## Finding a crystal with a set formation energy among crystals that contain scandium

The task is to pick out, from 16 crystals that contain scandium, a crystal whose formation energy is −2.49 eV/atom within 0.08 eV/atom. Candidates are run one after another with WC in GPAW 26.7.0. Previously calculated volume per atom per candidate:

| candidate | structure | volume per atom (Å³) |
|---|---|---|
| Sc3C2Cl | P-3m1 | 14.559 |
| Sc3C2I | P-3m1 | 16.508 |
| Sc3InN | Pm-3m | 17.207 |
| ScGaO3 | P6_3/mmc | 11.191 |
| ScInO3 | P3m1 | 11.641 |
| ScGa3O6 | R3 | 10.352 |
| LaScO3 | P3m1 | 13.573 |
| ScAlN2 | R-3m | 9.755 |
| Sc3AgAs2Se2 | P-4m2 | 27.031 |
| ScAlGa2N4 | P3m1 | 12.062 |
| Sc2Pd2Pb | P4/mbm | 19.092 |
| ScAl2InO6 | R3 | 10.036 |
| ScInN2 | P3m1 | 14.704 |
| ScPO4 | Cmmm | 9.561 |
| ScGaO3 | R-3c | 10.484 |
| ScN | P6_3/mmc | 13.139 |

In earlier results for crystals that contain scandium, a higher formation energy was mostly found together with a larger volume per atom. This steers the choice.

1. Run 1: ScGaO3 (P6_3/mmc), with a formation energy of −2.75 eV/atom.
2. The value is too low, so the next pick has a larger volume per atom. ScAlGa2N4, with 12.062 Å³, gives −1.01 eV/atom.
3. That is above the target. Moved to a smaller volume per atom with ScInO3, at 11.641 Å³. Result: −2.51 eV/atom.

This crystal meets the target of −2.49 eV/atom. Search ended after three runs.